A search over biaxial strain in the (0001) plane for the wanted mean nearest-neighbour distance of Mg5Hg3Se4S4 (R3m)

Take Mg5Hg3Se4S4 (R3m). We change its biaxial strain in the (0001) plane until the mean nearest-neighbour distance is 2.5634 Å, within 0.0020 Å. The calculations are PBE, done in VASP. The catch is that runs exist for -3, -1.5, 0, +1.5 and +3 % and for nothing in between.

We start at 0 %. The result is 2.5522 Å. Right now we are too low. From physics, stretching a crystal usually moves its atoms apart. So the next run should use +1.5 %. That run gives 2.5645 Å.

This meets the target 2.5634 Å within the tolerance. No more runs are needed. Exactly 2.5634 Å would lie near +1.37 %. That follows from interpolating between the runs.